# Data on Al3InN4 (P3m1): biaxial strain in the (0001) plane and the resulting volume per atom

The aim is to find the biaxial strain in the (0001) plane at which the volume per atom of Al3InN4 (P3m1) reaches 11.686 Å³, to within 0.010 Å³. The volume per atom is calculated with PBE in CP2K 2026.2. Calculations are available only at the following settings: -1.5, -1, -0.5 and 0 %.

Starting at -0.5 %, the result is 11.859 Å³. Because stretching a crystal usually gives it more volume, a value that is too high points the search towards -1.5 %, where the result is 11.681 Å³. This value is acceptable, being within the tolerance, and the search concludes with two runs in all. Interpolated between the runs, the setting for exactly 11.686 Å³ is about -1.472 %.